The question here is at which share of Se replaced by S the lattice parameter a of GaIn3Se4 (single layer) reaches 3.891 Å, within 0.009 Å. We answer it with calculations using PET-OMat-S in UPET 0.3.1. Keep in mind that runs exist for 0, 25, 62.5, 75 and 100 % only.

The search begins with a run at 0 %. The result is 4.023 Å.

The first run was made at an extreme setting, and the result was above the target. Only one side of the range is left to try. With 62.5 % the value is 3.921 Å.

Drawing a straight line through the last two results, we expect the target at about 81 %. The run at 75 %, the nearest setting we can use, gives 3.893 Å.

This meets the target within the tolerance. In total the search took three runs.